Which of 14 crystals that contain nickel has a density of 3.932 g/cm³, within 0.200 g/cm³? The density is calculated with PBE in VASP 6.6.1, one candidate at a time.

Each candidate's mean atomic mass is known beforehand, as listed below.

```
candidate            mean atomic mass (u)
Al3NiIrRu (P4mm)                    72.15
YNbZnNi (Pm)                        76.47
ZrNiCu (P-62m)                      71.15
Al3Ni (Imm2)                        34.91
Al2CoNi (R3m)                       42.90
Al3Ni2 (P-3m1)                      39.67
Fe2NiIr (P3m1)                      90.65
BaInNi2Ge (I4mm)                    88.43
VNi2 (I4/mmm)                       56.11
Fe3Co2Ni (P4/mmm)                   57.35
MnFe2Ni3 (Pmma)                     57.12
Ti2Ni2SiGe (P2_1/m)                 52.31
NiCu2SnS4 (I-42m)                   54.09
In3Ni4Ag3 (P2/m)                    90.28
```

Earlier results for crystals that contain nickel show that those with a higher mean atomic mass mostly have a higher density. This guides the choice here. Calculated first, BaInNi2Ge has a density of 6.581 g/cm³. Too high, so next is ZrNiCu, with its lower mean atomic mass (71.15 u). It comes out at 7.812 g/cm³. The result for ZrNiCu moved away from the target, against the rule of thumb. Mean atomic mass is not all that counts. The search goes on. Since the value exceeds the target, the search moves to a lower mean atomic mass. Al3Ni2, at 39.67 u, gives 4.744 g/cm³. Too high. Next comes Al3Ni, with a lower mean atomic mass of 34.91 u, giving 3.951 g/cm³. This crystal is the one looked for, found after four runs.